The aim is to find, among 11 crystals that contain nitrogen, one with a Young's modulus of 52 GPa, within 10 GPa. Candidates are calculated one at a time with MACE-MPA-0 in MACE. For the candidates, earlier calculations provide the formation energy listed here.

```
candidate	structure	formation energy (eV/atom)
ZrHf2TiN4	P2/m	-1.7686
Ga5Sb3N2	C2	-0.0464
WN	WC type	-0.2588
Ti4AlN5	R-3m	-1.6335
Y2Sc4AlInN8	Fmmm	-1.4397
HfTiN	Pmn2_1	-1.2821
ScAl3N4	Pm-3m	-1.2703
Ga6As4PN	Pm	-0.2789
YScIn2N4	P2/m	-0.7555
V3Mn3Ga2N2	P-4m2	-0.5343
TaV2N3	P-6m2	-0.9631
```

In earlier results for crystals that contain nitrogen, crystals with a higher formation energy mostly show a lower Young's modulus, and the candidates are chosen accordingly.

Starting with Y2Sc4AlInN8, the Young's modulus comes out as 293 GPa. Too high. Next comes Ga6As4PN, whose formation energy is higher at -0.2789 eV/atom, and it gives 88 GPa. Using a straight line through the last two results, the target formation energy is about -0.0751 eV/atom. Among the remaining candidates Ga5Sb3N2 is closest, at -0.0464 eV/atom, and yields 56 GPa. That value lies within the tolerance, and the search among crystals ends here after three runs.